### Finding the share of Si replaced by Sn that gives MgSiN2 (P3m1) the wanted lattice parameter a

Let's find which share of Si replaced by Sn brings the lattice parameter a of MgSiN2 (P3m1) to 3.09 Å, within 0.02 Å. The calculations use r2SCAN in the unnamed code. Runs exist for 0, 25, 50, 75 and 100 %. Those are the only settings we can pick from.

Our first setting is 75 %, and it gives 3.34 Å. We're above the target, and from one run we can't see which way to go. The next run, at 100 %, gives 3.42 Å. Since the step went the wrong way, the next run goes to the other side, at 50 %, and gives 3.25 Å. A straight line through the last two results hits the target at roughly 3 %. The nearest setting to that is 0 %, which gives 3.08 Å. This result is within the tolerance, which ends the search.

For reference, here is every run in the order it was made.

| share replaced (%) | a (Å) |
|---|---|
| 75 | 3.34 |
| 100 | 3.42 |
| 50 | 3.25 |
| 0 | 3.08 |